For Mn3Sn (P6_3/mmc), the pressure is sought at which the density of states near the Fermi level comes to 1.05 states/eV per atom, with a tolerance of 0.01 states/eV per atom. Each run uses PBEsol as implemented in SIESTA 5.4.2. The available runs are restricted to the settings 0, 2, 4 and 6 GPa.

The initial run is made at 4 GPa and gives 1.10 states/eV per atom. This is above the target, and a single run does not show in which direction to move. A second run is therefore made at 0 GPa. It gives 1.02 states/eV per atom.

A linear estimate from the last two runs places the target near 1.5 GPa. The closest setting available, 2 GPa, yields 1.05 states/eV per atom. With this result the target of 1.05 states/eV per atom is met within the tolerance, and the search ends.